Finding the biaxial strain in the (0001) plane that gives Li2TaNbS6 (R3) the right density

The question is which biaxial strain in the (0001) plane gives Li2TaNbS6 (R3) a density of 3.97 g/cm³, within a tolerance of 0.01 g/cm³. Each step is a calculation with PBE, carried out in SIESTA 5.4.2. Because runs can only be performed at -2, -1, 0, +1 and +2 %, the question comes down to choosing among these settings.

To begin with, a run at 0 % gives 4.07 g/cm³. So far the result is too high. Physics offers a guide here: stretching a crystal usually lowers its density. Following that hint, the next run uses +1 % and yields 4.02 g/cm³. A linear estimate from the last two runs points to roughly +2.0 %, so the next run uses the nearest available setting, +2 %, and yields 3.97 g/cm³. This result is close enough to the target of 3.97 g/cm³, and the search stops.

The table below lists every run described above, in the order in which it was carried out.

\begin{tabular}{lr}
\hline
strain (\%) & density (g/cm³) \\
\hline
0 & 4.07 \\
1 & 4.02 \\
2 & 3.97 \\
\hline
\end{tabular}